The mean nearest-neighbour distance of Pd (fcc) was to be brought to 2.738 Å, within 0.004 Å, by choosing the pressure. Each run used PET-OMat-S in UPET 0.3.1. Runs were possible only at 0, 5, 10 and 20 GPa.

At 20 GPa, the first run gave 2.699 Å. The last value came out too low. As pressure usually brings the atoms closer together, the appropriate side was clear, and 10 GPa produced 2.738 Å. That met the target of 2.738 Å within the tolerance, which closed the search.